Finding the biaxial strain in the (0001) plane that gives ScGeSnSbSe5 (P3m1) a target volume per atom

A volume per atom of 26.79 Å³, within 0.06 Å³, is targeted for ScGeSnSbSe5 (P3m1) by varying the biaxial strain in the (0001) plane. All runs were made in the unnamed plane-wave code with rVV10. Only a fixed set of settings can be used for the runs, namely -2, -1, 0, +1 and +2 %.

At +1 %, a value of 26.53 Å³ is obtained. The value so far is too low. Since stretching a crystal usually gives it more volume, the next run uses +2 %, which gives 26.83 Å³. That lies within the tolerance, and no further runs were needed.